# Screening crystals that contain titanium by maximum zone-centre phonon frequency without LO shift

The question here is which of 12 crystals that contain titanium has a maximum zone-centre phonon frequency without LO shift of 804.6 cm⁻¹, within 30.0 cm⁻¹. We calculate the maximum zone-centre phonon frequency without LO shift one candidate at a time, with SevenNet-0 in SevenNet 0.13.0.

Each candidate's mean nearest-neighbour distance is known from previous calculations and is listed below.

| candidate | structure | mean nearest-neighbour distance (Å) |
|---|---|---|
| TiZn2Co | P4/mmm | 2.54 |
| Ti2Mo2CN | Imm2 | 2.09 |
| TiSnPb2O6 | I4/m | 2.13 |
| Sr2TiNbO6 | I4/m | 2.13 |
| Ca2ZrTiO6 | P4mm | 2.00 |
| TiNbSi2Ge2 | C2 | 2.62 |
| Hf2Ti2VN5 | R3m | 2.16 |
| ZrTiGeO6 | P3m1 | 2.05 |
| K2TiWO6 | P4/mmm | 2.11 |
| TiSiO4 | P2 | 1.70 |
| Ti4NbN5 | R-3m | 2.13 |
| TiVO4 | Pmc2_1 | 1.82 |

The search draws on a trend seen in earlier results for crystals that contain titanium: a larger mean nearest-neighbour distance mostly comes with a lower maximum zone-centre phonon frequency without LO shift. The first candidate is TiVO4, and its maximum zone-centre phonon frequency without LO shift comes out at 916.1 cm⁻¹. That is too high, so we move to a crystal with a larger mean nearest-neighbour distance: Ca2ZrTiO6, at 2.00 Å. It gives 782.9 cm⁻¹. Since the value is within the tolerance, this is the crystal the search was meant to find.